Aim: a crystal among 9 films with (001) faces that contain indium with a surface energy of 0.44 J/m², within 0.05 J/m². Method: PBE in GPAW, one candidate at a time.

The table below lists the mean nearest-neighbour distance of each candidate, taken from earlier calculations.

| candidate | crystal structure | film | mean nearest-neighbour distance (Å) |
|---|---|---|---|
| AlInO3(001) | C2/m | 17.6 Å | 1.85 |
| InAs(001) | rock salt | 11.5 Å | 2.81 |
| GaInBi2(001) | P4_2/nmc | 14.8 Å | 3.03 |
| In(001) | I4/mmm | 4.6 Å | 3.28 |
| InP(001) | rock salt | 13.8 Å | 2.73 |
| YIn2N3(001) | Immm | 10.0 Å | 2.27 |
| InN(001) | rock salt | 9.4 Å | 2.33 |
| In2AsP(001) | P2_13 | 3.7 Å | 2.55 |
| InTe(001) | rock salt | 9.4 Å | 3.11 |

Earlier results for films with (001) faces that contain indium show that those with a larger mean nearest-neighbour distance mostly have a lower surface energy. I use this to guide the choice of the next candidate.

1. Run 1: YIn2N3(001), with a surface energy of 1.89 J/m².
2. Since the result exceeds the target, I choose In(001), with a larger mean nearest-neighbour distance of 3.28 Å. It yields 0.45 J/m².

This is the crystal sought. The search is complete.